# Searching among crystals that contain lead for a target effective electron mass

The search covers 12 crystals that contain lead, looking for an effective electron mass of 0.13 mₑ within 0.01 mₑ. I calculated the effective electron mass for one candidate at a time, with PBEsol in GPAW.

Previous calculations provide the band gap of all candidates, as follows:

| candidate | structure | band gap (eV) |
|---|---|---|
| BaSi2PbO6 | Amm2 | 2.87 |
| PbF3 | Fm-3m | 1.78 |
| ZrSnPb2O6 | I4mm | 2.26 |
| TiSnPb2O6 | I4mm | 2.40 |
| Mg2SiPbP4 | I-4 | 0.89 |
| MgPbSeS | R3m | 0.65 |
| BaSrPb2HF7 | Amm2 | 3.13 |
| GePb2Te3 | P3m1 | 0.38 |
| ZnPbS2 | P3m1 | 0.65 |
| ZrTi2Pb3O9 | P4/mmm | 1.59 |
| HfSnPb2O6 | Fm-3m | 2.50 |
| CaSnPbCl6 | P312 | 2.78 |

For crystals that contain lead, earlier results suggest a trend: the band gap and the effective electron mass tend to rise together, so those with a larger band gap mostly have a larger effective electron mass. This guides which one to pick.

Starting with CaSnPbCl6, the calculated effective electron mass is 0.61 mₑ.

This is more than the target, which points toward a smaller band gap. GePb2Te3, with 0.38 eV, gives 0.13 mₑ.

This is close enough to the target of 0.13 mₑ, so the search ends here, after two runs.